The goal is a band gap of 3.88 eV for HfO2 (P2_1/c), with a tolerance of 0.01 eV, and the setting we vary is the biaxial strain in the (001) plane. Each run is a vdW-DF-cx calculation in SIESTA. One thing to keep in mind: the structures were relaxed beforehand with a different method, PBEsol. We can only run the calculation at a fixed set of settings, namely 0, +1.5, +3 and +4.5 %.

So first we try +1.5 %. That gives 3.91 eV. That's over the target, and a single run doesn't show the direction. So we try +3 %, and that gives 3.87 eV. Since this is within the tolerance of the target value, there is no need for another run.